Which of these 10 crystals that contain germanium has a band gap of 3.5 eV, within 0.2 eV? To answer that, the candidates were calculated one at a time with HSE06 in VASP. The crystal structures themselves had been relaxed beforehand with a different method, PBEsol.

Before starting, we already had the mean atomic mass for all candidates, given in the following table.

```
candidate	structure	mean atomic mass (u)
Li4La4SiGe5	Cm	69.6
Ti2GeO6	C2	29.4
HgGeSe	P2_1/m	117.4
Ge2SnSe3	P3m1	83.5
ZrHfTiGeO8	Pm	43.2
Mg2HfGeO6	Cm	39.6
Si4GeSnN8	Pm	29.7
Si2GeN4	Imma	26.4
Si5Ge	P3m1	35.5
Si5Ge4Sn3	P3m1	65.6
```

Among crystals that contain germanium, a higher mean atomic mass has mostly gone with a smaller band gap in earlier results. I used that to guide the choice.

Starting with Si4GeSnN8, the calculated band gap is 4.3 eV. The value is too high. Going to a higher mean atomic mass leads to Mg2HfGeO6 at 39.6 u, which gives 4.8 eV. The rule of thumb did not hold for Mg2HfGeO6, whose value moved away from the target. The mean atomic mass is only part of the picture, and the search goes on. To bring the value down, we pick a crystal with a higher mean atomic mass, Si5Ge4Sn3 at 65.6 u. It gives 0.0 eV. Drawing a straight line through the last two points, the target should lie near a mean atomic mass of 46.6 u. The closest remaining candidate is ZrHfTiGeO8 at 43.2 u, which gives 3.5 eV. This is close enough to the target of 3.5 eV, so the search ends here, after four runs.